Finding the biaxial strain in the (001) plane that gives NbCoSb (half-Heusler) the wanted maximum zone-centre phonon frequency without LO shift

Calculations with PET-OMAD-S in UPET 0.3.1 were used to determine the biaxial strain in the (001) plane for which NbCoSb (half-Heusler) reaches a maximum zone-centre phonon frequency without LO shift of 219.00 cm⁻¹, within 0.50 cm⁻¹. Calculations are available only at 0, +0.8, +1.6 and +2.4 %, so the answer is limited to these settings.

The search began at 0 %, where the value is 223.31 cm⁻¹. With the first run at an extreme setting giving too high a value, there was only one way to go, and +0.8 % was run next, giving 219.17 cm⁻¹. That is close enough to the target, 219.00 cm⁻¹, and the search stops here after two runs.